Target for CrMoCN (P3m1): a mean nearest-neighbour distance of 2.088 Å, within 0.002 Å. I change the biaxial strain in the (0001) plane and calculate each setting with r2SCAN+rVV10 in VASP. My runs have to be done at one of -2, -1, 0, +1 and +2 %.

The first run, at 0 %, gives 2.078 Å. Result is too low. From physics, stretching a crystal usually moves its atoms apart. Next I ran +2 %, and it gave 2.098 Å. The last two runs, joined by a straight line, point to about +1.0 %. The closest I can take is +1 %, which gives 2.088 Å. Good enough: the result is within tolerance, and I made three runs in total.